Finding the right share of Ge replaced by Si for the longitudinal speed of sound of Ge (diamond)

The longitudinal speed of sound of Ge (diamond) should come to 7.946 km/s, within 0.200 km/s. The question is which share of Ge replaced by Si achieves this, and PBE calculations in GPAW 26.7.0 settle it. Runs were possible at a fixed set of values, namely 25, 62.5, 87.5 and 100 %.

The search begins at 62.5 %, which gives 6.707 km/s.

Too low, then. One point alone does not reveal the direction, so the next run is at 100 %. It returns 8.687 km/s.

A linear estimate from the last two runs puts the target near 86 %. We run at 87.5 %, the nearest setting. The result is 7.869 km/s.

It lies within the tolerance of the target. No further run is needed.

The runs are gathered in the table that follows. Their order matches the order in which they were made.

| share replaced (%) | longitudinal speed of sound (km/s) |
|---|---|
| 62.5 | 6.707 |
| 100 | 8.687 |
| 87.5 | 7.869 |